Here the task is to find, among 12 crystals that contain scandium, a crystal whose formation energy is -1.532 eV/atom, with a tolerance of 0.100 eV/atom. Each candidate is calculated separately with PBEsol, running VASP. The table below lists the mean atomic mass of each candidate, which is already known.

```
candidate       structure  mean atomic mass (u)
KScTi2O6             Pmm2                  27.6
ScGa3O6             P-3m1                  35.0
Sc3AlC              Pm-3m                  34.8
ScNbP2             Pmc2_1                  50.0
YSc2GaN4             Pmmm                  38.1
Sc8Te3SO8          P4/mmm                  45.1
Sc2Ge2O7             C2/m                  31.6
Sc2Nb2Al3GaSb4         Cm                  76.1
ScInCd2O5        P6_3/mmc                  51.6
ScZrCo4             F-43m                  62.0
LaScAl2O6              R3                  33.4
ScNbNi2                Pm                  63.8
```

Among crystals that contain scandium, a higher mean atomic mass has mostly gone with a higher formation energy in earlier results, so I let that steer the search.

The first candidate is ScNbNi2. It gives -0.296 eV/atom.

The result is too high. The next candidate should have a lower mean atomic mass, so I take ScNbP2, with 50.0 u, and obtain -1.008 eV/atom.

From a linear estimate based on the last two results, the target should lie near a mean atomic mass of 39.8 u. The closest remaining candidate is YSc2GaN4 (38.1 u). It gives -1.481 eV/atom.

The result lies within the tolerance of the target, which makes this the crystal I wanted.